The search concerned ScAlN2 (C2/m): at which biaxial strain in the (001) plane would its band gap be 1.72 eV, within 0.01 eV? It was carried out with mBJ in VASP. The atomic positions and cells had been relaxed with PBEsol before the present calculations were made. Calculations could be performed at 0, +1, +2 and +3 %, and at these settings alone.

The first run, at +2 %, gave 1.68 eV.

The value was too low. Since one run alone did not indicate the direction, a second one followed at +3 %, giving 1.65 eV.

The last two runs, joined by a straight line, pointed to about +0.7 %. The next run was therefore made at +1 %, the nearest setting available, and gave 1.72 eV.

This lay within the tolerance of the target, and the search ended there after three runs.